I ask at which share of Si replaced by Sn the distance to the site's neighbours of NiSi (P2_13) reaches 2.553 Å, within 0.006 Å, and answer this with HSE06 calculations in the unnamed code. Only the settings 0, 6.25, 12.5 and 25 % could be computed, so the answer has to be chosen from among them.

A first calculation at 12.5 % results in 2.566 Å.

Since the result is too high and one run does not indicate the direction, I add a run at 6.25 %, which gives 2.552 Å.

This matches the target of 2.553 Å within the tolerance, so I stopped the search after two runs.

Interpolated between the runs, the exact value of 2.553 Å lies at about 6.70 %.